# Adjusting the biaxial strain in the (0001) plane to reach a target band gap in SiPbP2 (R3m)

At which biaxial strain in the (0001) plane does the band gap of SiPbP2 (R3m) reach 0.55 eV? We allow a tolerance of 0.03 eV and find the answer with r2SCAN+rVV10 calculations in VASP 6.6.1. These calculations did not relax the structures themselves. The structures had already been relaxed with PBE+D3(BJ). The settings available to us are limited to -1.6, -0.8, 0, +0.8 and +1.6 %, so the search has to stay within these values.

The first run, at 0 %, gives 0.32 eV. The result is lower than we want, but one run cannot tell us the direction to take. We therefore make a second run at -0.8 %, which gives 0.15 eV.

A linear estimate from the last two runs puts the target at about +1.08 %. The nearest setting we can use is +0.8 %, which gives 0.45 eV. The last two runs define a straight line, and that line reaches the target near +1.33 %. The closest setting on offer is +1.6 %. It gives 0.57 eV. This is close enough to the target of 0.55 eV, so the search ends after four runs.

The following table gathers the runs we have just walked through, from first to last.

\begin{tabular}{lr}
\hline
strain (\%) & band gap (eV) \\
\hline
0 & 0.32 \\
-0.8 & 0.15 \\
0.8 & 0.45 \\
1.6 & 0.57 \\
\hline
\end{tabular}